This search goes through 8 crystals of three elements one at a time, calculating the effective electron mass with r2SCAN+D4 in VASP, until one reaches 0.397 mₑ within 0.020 mₑ. Before these calculations, all structures were relaxed with PBE. From earlier work, the band gap of each candidate is as follows.

| candidate | structure | band gap (eV) |
|---|---|---|
| Mg3Se2S | P-6m2 | 2.37 |
| Ga2CdO4 | spinel | 2.12 |
| Al3GaP4 | P-43m | 1.97 |
| Ba3Se2S | P-6m2 | 2.41 |
| GaInP2 | Cm | 1.15 |
| MgZn6O7 | Imm2 | 1.33 |
| AlB3N4 | P3m1 | 4.12 |
| In2CdO4 | spinel | 1.42 |

The choice is steered by earlier results for crystals of three elements, in which band gap and effective electron mass mostly rise together, a larger band gap going with a larger effective electron mass.

First up is Ba3Se2S, which gives 0.638 mₑ. As the result is above the target, the next candidate should have a smaller band gap. In2CdO4, at 1.42 eV, comes out at 0.187 mₑ. Linear estimate from the last two results: a band gap of about 1.88 eV. The closest remaining candidate is Al3GaP4, at 1.97 eV, which gives 0.408 mₑ. Al3GaP4 meets the target with 0.408 mₑ, after three runs in all.